**Strain along [001] under uniaxial stress needed for a chosen volume per atom in MgZnAl4O8 (F-43m)**

Goal: find the strain along [001] under uniaxial stress that gives MgZnAl4O8 (F-43m) a volume per atom of 9.736 Å³, to within 0.004 Å³. Each run is a MACE-MPA-0 calculation in MACE. We can only run the calculations at -3, -2, -1 and 0 %.

We start at −1 %. The result is 9.706 Å³.

The current value is too low, and stretching a crystal usually gives it more volume. We therefore try 0 % and get 9.734 Å³. This is within the tolerance, so the search ends.